### Finding the pressure at which ZrHfO4 (P4/mmm) reaches a target band gap

The band gap of ZrHfO4 (P4/mmm) is to reach 3.460 eV, within 0.006 eV, by a suitable choice of pressure. Calculations with PBE in FLEUR find it. All crystal structures had first been relaxed with PBEsol. We may compute the crystal at 0, 5, 10 and 15 GPa and at no other setting.

The first run, at 15 GPa, gives 3.495 eV.

Too high already at the end setting: this leaves only the settings on one side. Trying 10 GPa next gives 3.457 eV.

This is within the tolerance, and the search stops here, after two runs.

By interpolating between runs, the value 3.460 eV itself falls at about 10.39 GPa.